We seek, among 10 crystals that contain tantalum, a crystal with a transverse speed of sound of 3.017 km/s. A deviation of 0.060 km/s is accepted. Each candidate is calculated separately with PBEsol, using the unnamed code. The table gives the mean atomic mass of each candidate. These values are known in advance.

| candidate | structure | mean atomic mass (u) |
|---|---|---|
| TaPt4 | I4/m | 192.3 |
| La2TaNbS8 | C2 | 67.3 |
| TaW2Mo | P4/mmm | 161.1 |
| ScTaMnCo | P4mm | 84.9 |
| TiTaMoP3 | P3m1 | 69.6 |
| Ta2Al5Ag | P4/mmm | 75.6 |
| Ta2Br | C2/m | 147.3 |
| TaMo3N4 | P-3m1 | 65.6 |
| Ta2WMoC4 | Pmm2 | 86.2 |
| TiTaCu2 | Pmmm | 89.0 |

We draw on earlier results for crystals that contain tantalum. In these, a higher mean atomic mass usually comes with a lower transverse speed of sound. The search is guided accordingly.

The search starts with TiTaCu2, which gives 2.305 km/s. The result lies below the target. We therefore turn to a crystal with a lower mean atomic mass: La2TaNbS8, at 67.3 u. Its value is 2.397 km/s. Too low. We move to a lower mean atomic mass and select TaMo3N4, with 65.6 u. There the value is 4.605 km/s. This search closes without a result after three runs. Its guiding rule and the values found so far point to a mean atomic mass above 65.6 u and below 67.3 u. No candidate left untried lies in that window. The best approach was 2.397 km/s, for La2TaNbS8.